Calculations with PET-OMAD-S in UPET 0.3.1 are used to find a share of P replaced by Sb for GaIn4P5 (Imm2). At that setting, the lattice parameter b should equal 20.463 Å within 0.100 Å. Runs are possible at 0, 40, 60, 80 and 100 %, and at no other setting.

The search starts at 80 %, which gives 22.443 Å. The result lies too high. A single run cannot tell us the direction. A second run at 60 % gives 21.736 Å. On a linear estimate, the target lies at about 24 %. The nearest setting we can use is 40 %. There the value is 21.412 Å. The step was in the right direction but too small. The next setting is 0 %. There the value is 20.495 Å. This lies within the tolerance of the target, so the search ends.